How to find the biaxial strain in the (001) plane that gives ZnGeN2 (Pna2_1) a wanted minimum direct gap

At which biaxial strain in the (001) plane does the minimum direct gap of ZnGeN2 (Pna2_1) reach 3.65 eV, within 0.01 eV? We answer this with calculations using PBE0@PBE in GPAW 26.7.0. The geometry of each crystal comes from an earlier relaxation with PBE, a separate method. Runs are available at -0.5, 0, +0.5 and +1 % and at no other settings.

The first run, at 0 %, gives 3.62 eV. That is too low. With one run we cannot yet tell which way to go, so we try +0.5 % next and get 3.59 eV. Drawing a straight line through the last two results, we expect the target near -0.50 %. We run at -0.5 %, the closest setting we can use, and get 3.65 eV. This is within the tolerance of the target, so the search ends here after three runs.